A crystal with the target elastic constant C44 among crystals with the Heusler structure

I looked for a crystal among 12 crystals with the Heusler structure whose elastic constant C44 is 38.1 GPa, allowing 2.0 GPa either way, using PET-OMAD-S in UPET 0.3.1 on one candidate at a time.

For reference, here is the mean nearest-neighbour distance of every candidate from earlier calculations.

```
candidate  mean nearest-neighbour distance (Å)
AlGaCo2                                   2.45
HfInAg2                                   2.89
LiAlAu2                                   2.69
HfInCu2                                   2.74
ZrInNi2                                   2.70
Li2MgIn                                   2.88
TiHgPd2                                   2.75
ScAlAg2                                   2.82
ScAlAu2                                   2.82
LiPd2Bi                                   2.79
ScAlCu2                                   2.65
LiPd2Pb                                   2.77
```

In earlier results for crystals with the Heusler structure, the mean nearest-neighbour distance and the elastic constant C44 mostly move in opposite directions, with a larger mean nearest-neighbour distance usually meaning a lower elastic constant C44. This guides my choice. I start with ScAlCu2, which gives 65.1 GPa. To bring the value down I go to a larger mean nearest-neighbour distance: LiPd2Pb at 2.77 Å gives 37.5 GPa. I stopped here, since this crystal fits the target of 38.1 GPa.